Selecting one of the crystals of space group Cm by its formation energy

Aim: to find which of 8 crystals of space group Cm has a formation energy of −0.28 eV/atom, within 0.05 eV/atom. The formation energy is calculated with PBE in VASP 6.6.1, one candidate at a time.

The mean atomic mass of each candidate is already known and is listed below.

| candidate | mean atomic mass (u) |
|---|---|
| FeSnBi2O6 | 68.85 |
| Al2Ga3SbAs3P | 64.06 |
| Si2Ge3Sn3 | 78.77 |
| Zn2Ga2CdGeO8 | 41.66 |
| AlGaB4As6 | 49.12 |
| Sn4TeSe2S5 | 76.72 |
| Ge7Pb3 | 113.00 |
| Al2Ga3InN6 | 38.50 |

Earlier results for crystals of space group Cm show that those with a higher mean atomic mass mostly have a higher formation energy. This guides the choice of candidates.

The calculation of FeSnBi2O6, as first candidate, yields −1.21 eV/atom. Too low. Moving to a higher mean atomic mass, the search takes Ge7Pb3, whose mean atomic mass is 113.00 u, and obtains 0.17 eV/atom. The result exceeds the target. The next candidate therefore has a lower mean atomic mass: Si2Ge3Sn3 (78.77 u), which gives 0.15 eV/atom. Since the value lies above the target, Sn4TeSe2S5 is chosen for its lower mean atomic mass of 76.72 u. Its result is −0.30 eV/atom. This is the crystal that was sought, and the search ends.